Finding the share of Sr replaced by Ba that gives Sr3Ca3Hg4 (Amm2) a target formation energy

For Sr3Ca3Hg4 (Amm2) we ask which share of Sr replaced by Ba gives a formation energy of -0.4843 eV/atom within 0.0030 eV/atom. The answer comes from a series of PBEsol calculations carried out in Quantum ESPRESSO. Keep in mind that runs are possible only at 0, 33.3, 66.7 and 100 %.

We begin with 33.3 %, which gives -0.4786 eV/atom.

That is too high, and from a single run we cannot tell which way to go. A second run at 0 % gives -0.4926 eV/atom.

The settings 0 % and 33.3 % are neighbours, and -0.4843 eV/atom lies between their results. Since neither is close enough, we report 33.3 % as the nearest, with -0.4786 eV/atom. A straight line between the two results would give -0.4843 eV/atom at about 20 %.